**A worked example: the volume per atom of LaFeSi (P4/nmm) as a function of the strain along [110] under uniaxial stress**

Suppose we need the volume per atom of LaFeSi (P4/nmm) to be 19.539 Å³, to within 0.006 Å³. At which strain along [110] under uniaxial stress does that happen? Calculations with MACE-MPA-0 in MACE can tell us. Before you choose, check which settings are available. The calculations exist only for -1, -0.5, 0, +0.5 and +1 %.

At +1 %, the first run comes out at 19.594 Å³. So far the value is too high. Since stretching a crystal usually gives it more volume, the next setting should lie on the side this points to, so we try +0.5 %. It gives 19.568 Å³. Next, we draw a straight line through the last two points. It meets the target near -0.06 %, so we run at 0 %, the closest setting, and get 19.536 Å³. That is within the tolerance of the target, so the search is finished.